Crystals of space group P-3m1 that contain selenium: screening by band gap

Which of 9 crystals of space group P-3m1 that contain selenium has a band gap of 0.57 eV, within 0.02 eV? Candidates are calculated one at a time with LDA in Quantum ESPRESSO 7.5. Structures were relaxed beforehand with r2SCAN+D3(BJ). Known mean atomic mass for all candidates:

```
candidate  mean atomic mass (u)
VSn3Se8                      87
ZrSnSe4                      88
MoTeSe                      101
Mo2TeSe3                     93
GeSn3Se8                     88
WTeSe                       130
HfSeS                        97
TiSeS                        53
Sn2Se3S                      84
```

For crystals of space group P-3m1 that contain selenium, past results show a higher mean atomic mass usually together with a larger band gap. Candidates are picked accordingly.

1. First candidate: HfSeS, with a band gap of 0.23 eV.
2. With the value too low, WTeSe comes next for its higher mean atomic mass of 130 u, and it gives 0.57 eV.

This is the crystal we were looking for, so the search stops here.